Selection of films with (11-20) faces with a given surface energy

Which of 13 films with (11-20) faces has a surface energy of 1.661 J/m², within 0.070 J/m²? The surface energy is calculated with SevenNet-0 in SevenNet, one candidate at a time. Earlier calculations give the mean nearest-neighbour distance for every candidate, as shown in the following table.

```
candidate         crystal structure   film  mean nearest-neighbour distance (Å)
Sr2SO(11-20)                   R-3m  7.8 Å                                2.509
FeNiPt(11-20)                  P3m1  4.0 Å                                2.387
Zn2BeSe2S(11-20)               P3m1  7.6 Å                                2.263
NiTe2(11-20)              CdI2 type  7.7 Å                                2.470
MgSiN2(11-20)                  P3m1  4.7 Å                                1.775
Cs2IF(11-20)                   R-3m  9.6 Å                                3.090
Al2CuAg(11-20)                  R3m  7.2 Å                                2.572
Cu2TeSe(11-20)                P-6m2  8.1 Å                                2.526
Ga3CoCu(11-20)                 P3m1  4.1 Å                                2.444
AlWN2(11-20)                   P3m1  8.9 Å                                1.914
Nb2CO(11-20)                  P-6m2  6.0 Å                                2.128
LiNbO3(11-20)                   R3c  5.2 Å                                1.882
PdSb(11-20)               NiAs type  6.1 Å                                2.680
```

Since earlier results for films with (11-20) faces mostly pair a larger mean nearest-neighbour distance with a lower surface energy, the candidates are chosen accordingly.

Starting with Al2CuAg(11-20), the result is 0.930 J/m². Being below the target, this calls for a smaller mean nearest-neighbour distance. Nb2CO(11-20), at 2.128 Å, gives 1.682 J/m². This crystal meets the target of 1.661 J/m² within the tolerance, and the search stops.